## Which of the crystals of space group P2_1/m has the wanted band gap

We search 10 crystals of space group P2_1/m for a band gap of 1.446 eV, allowing 0.090 eV. The candidates are calculated one after another with PBE, using VASP 6.6.1.

From earlier calculations we know the mean nearest-neighbour distance of each candidate. These values are collected below.

```
candidate   mean nearest-neighbour distance (Å)
LaAsSe3                                   2.547
CdSn2Te2Se                                3.036
KH2N                                      1.473
CaMgH4                                    2.016
TiPtSi2                                   2.483
LaLuSe3                                   2.817
LaAsO3                                    1.948
LaAsS3                                    2.398
LaAsTe3                                   2.769
FeCo                                      2.428
```

Earlier results for crystals of space group P2_1/m show that those with a larger mean nearest-neighbour distance mostly have a smaller band gap. This guides the choice.

We begin with LaAsTe3. Its band gap comes out as 0.000 eV. This is too low, so the next candidate should have a smaller mean nearest-neighbour distance: CaMgH4, with 2.016 Å. It gives 2.356 eV. The linear estimate from the last two results is a mean nearest-neighbour distance of about 2.307 Å. Of the crystals left, LaAsS3, at 2.398 Å, is nearest, and it gives 1.357 eV. Its value matches the target of 1.446 eV within the tolerance, and the search stops after three runs.